The task is to pick, from 8 point defects in crystals that contain scandium, a crystal with a maximum gap near the Fermi level of 0.38 eV within 0.03 eV. We calculate the maximum gap near the Fermi level with PBE in VASP, one candidate at a time.

The following table gives the distance to the site's neighbours of the candidates, as found in earlier calculations.

| candidate | crystal structure | defect | mean distance to neighbours (Å) |
|---|---|---|---|
| LiScBi2O7 | C2 | 7.14% N | 2.2138 |
| ScZnInO4 | R3m | Pb-doped, cell of 28 atoms | 2.2150 |
| Sc3Al2InN6 | P3m1 | Fe-doped, cell of 36 atoms | 1.9700 |
| LaScAlBiO6 | R3 | Zn-doped, cell of 40 atoms | 2.1028 |
| Sc2GeTe4 | I-4m2 | 10% Pb | 3.1813 |
| ScFeBi2O6 | R3 | Pb-doped, cell of 30 atoms | 2.5669 |
| Sc3Al2N5 | R-3m | In-doped, cell of 40 atoms | 2.2473 |
| ScBiSb2Te3Se3 | – | Pb-doped, sheet, cell of 20 atoms | 3.1441 |

Earlier results help here. Among point defects in crystals that contain scandium, those whose distance to the site's neighbours is larger mostly have a maximum gap near the Fermi level that is smaller, and this guides the choice.

1. The first candidate is Fe-doped Sc3Al2InN6, and its maximum gap near the Fermi level comes out as 1.18 eV.
2. The result is too high. Following the rule of thumb, we pick Pb-doped ScFeBi2O6, which has a larger distance to the site's neighbours of 2.5669 Å, and obtain 0.39 eV.

It matches the target of 0.38 eV, and the search stops with this crystal.